Calculations with PBE, carried out in Quantum ESPRESSO 7.5, are used to find the biaxial strain in the (001) plane at which Co (fcc) has a density of 8.903 g/cm³, to within 0.020 g/cm³. At settings other than -2.4, -1.2, 0, +1.2 and +2.4 %, no runs could be done.

At 0 %, the first calculation yields 8.970 g/cm³.

The current result is too high, and stretching a crystal usually lowers its density. This fixes the side on which the next setting is chosen. At +1.2 % the calculation gives 8.889 g/cm³. This result is close enough to the target of 8.903 g/cm³, so the search stops here, after two runs in total.